### Which biaxial strain in its plane brings AlCl3 (single layer) to the target band gap?

The aim is to find the biaxial strain in its plane at which AlCl3 (single layer) reaches a band gap of 5.40 eV, to within 0.02 eV. We use PBE calculations, run in Quantum ESPRESSO. The workflow supports runs at -1, 0, +1 and +2 % and at no other settings.

The first run, at 0 %, gives 5.52 eV. We are above the target but do not yet know which way to go, so we also run at +2 %. That gives 5.36 eV. With the target between the values at 0 % and +2 %, a run at +1 %, which sits between them, is the obvious next step. It gives 5.47 eV. The target of 5.40 eV lies between the results for +1 % and +2 %, which are neighbouring settings, but neither is within the tolerance. The closer one is +2 %, with 5.36 eV. A straight line between the two results reaches the target at about +1.6 %.